At which biaxial strain in the (0001) plane does the mean nearest-neighbour distance of MgZnSe2 (P3m1) come to 2.4805 Å, within 0.0010 Å? Calculations with PBEsol in VASP are used to answer this. Calculations are available only at the following settings: -1.6, -0.8, 0, +0.8 and +1.6 %.

The first run, at −0.8 %, gives 2.4681 Å. It is known that stretching a crystal usually moves its atoms apart. With the current value too low, the next run therefore uses +0.8 % and returns 2.4811 Å.

This value is acceptable, being within the tolerance, and the search concludes with two runs in all. Interpolated between the runs, the setting for exactly 2.4805 Å is about +0.726 %.